**Search over share of K replaced by Na for the density of K2Se (antifluorite)**

Calculations with PBE in GPAW were used to find the share of K replaced by Na at which the density of K2Se (antifluorite) came to 2.264 g/cm³, to within 0.020 g/cm³. Runs were available for 0, 25, 50, 75 and 100 %, and only for these.

A first run was made at 75 %. It gave 2.474 g/cm³.

The first value exceeded the target, and a second run at 25 % was needed to find the direction. It gave 2.316 g/cm³.

From the last two runs, a linear estimate placed the target near 9 %. Since 0 % was the closest available setting, it was used, giving 2.265 g/cm³.

With this the target of 2.264 g/cm³ was met within the tolerance, and the search stopped.